### Search over thickness of a film with (11-20) faces for a chosen mean nearest-neighbour distance of MoB2 (P6/mmm)

This search determined the thickness of a film with (11-20) faces at which the mean nearest-neighbour distance of MoB2 (P6/mmm) equalled 1.948 Å within 0.001 Å, using PET-MAD-S 1.6 in UPET 0.3.1. The available settings were limited to 4.5, 7.6, 10.6 and 13.6 Å, and no runs were made at other values.

The search began at 10.6 Å, where the calculation gave 1.945 Å.

The result was too low, and by itself it could not show the direction to take. A run at 13.6 Å followed and gave 1.948 Å. The result lay within the tolerance around the target of 1.948 Å, so no further run was made.